Calculations with MACE-MPA-0 in MACE 0.3.16 were used to establish the biaxial strain in the (100) plane at which Ga2SbAs (Pmm2) attained a density of 5.15 g/cm³, with a tolerance of 0.02 g/cm³. The grid of settings comprised -2.4, -1.2, 0, +1.2 and +2.4 % only.

A first calculation was made at -1.2 % and gave 5.32 g/cm³.

The value obtained so far was too high. Since stretching a crystal usually lowers its density, the next run used +1.2 %, which gave 5.15 g/cm³. This lay close enough to the target of 5.15 g/cm³, and the search stopped after two runs.